We want to find the pressure at which AlN (wurtzite) has a minimum direct gap of 5.898 eV, allowing a tolerance of 0.020 eV. The calculations use G0W0@PBE in VASP. The crystal structures used here had been relaxed beforehand with PBEsol. Only the settings 0, 2.5, 5 and 10 GPa were available for the runs.

At 0 GPa, the starting point, the result is 5.771 eV. With the first run at the extreme setting and its value too low, there is no room to move outward. The search proceeds with 2.5 GPa and obtains 5.894 eV. The search is therefore complete after two runs.